**Finding the biaxial strain in its plane that gives InSnBiTe4 (single layer) a target film height**

The task is to find the biaxial strain in its plane at which InSnBiTe4 (single layer) has a film height of 10.893 Å, to within 0.010 Å. The film height is calculated with PBE in VASP. Keep in mind that the crystal can be computed at -0.75, 0, +0.75 and +1.5 % only.

A first run is made at 0 %, and it gives 10.987 Å. The first result exceeds the target. A second point is needed to see the direction, so we calculate at +1.5 % and get 10.810 Å. A linear estimate based on the last two runs gives about +0.80 %. Running at the nearest setting, +0.75 %, yields 10.896 Å. No more runs are needed, since this result is within the tolerance of the target.